The question is which pressure gives Au2S (Pn-3m) a density of 9.809 g/cm³, allowing a deviation of 0.030 g/cm³. I answer it with GPAW 26.7.0, at the PBEsol level. The available settings are limited to 0, 1.5, 3 and 6 GPa. No other settings can be run.

The first run, at 0 GPa, gives 9.642 g/cm³. So far the result is too low. It is known that pressure raises the density. This points me to 3 GPa, and that run gives 9.980 g/cm³.

A straight line through the last two runs reaches the target at about 1.5 GPa. The nearest setting available is 1.5 GPa, which gives 9.817 g/cm³. The result falls inside the tolerance, and I stop the search at this point.